We look among 15 crystals of space group C2/c for a formation energy of −3.4435 eV/atom within 0.1000 eV/atom, calculating one candidate after another with r2SCAN in GPAW.

Earlier calculations give the volume per atom of each candidate:

```
candidate,volume per atom (Å³)
TiGe2O6,13.0
Na3BS3,20.5
Y3InN4,14.1
MgVF5,12.4
LiNbSe3,22.2
SiO2,14.3
PtP2,16.9
Na2PbO2,19.2
Na3BSeS2,21.7
NiP2,14.7
SiGe2,21.9
LiSbS2,21.4
Na3BSe3,23.4
NaSbS2,24.3
VZnF5,12.5
```

Guide: for crystals of space group C2/c, earlier results show a higher formation energy mostly where the volume per atom is larger.

The first candidate is VZnF5, with a formation energy of −2.9180 eV/atom.

Too high, hence MgVF5, with volume per atom 12.4 Å³, which is smaller. It gives −3.4548 eV/atom.

This matches −3.4435 eV/atom within the tolerance, so this crystal is the one looked for.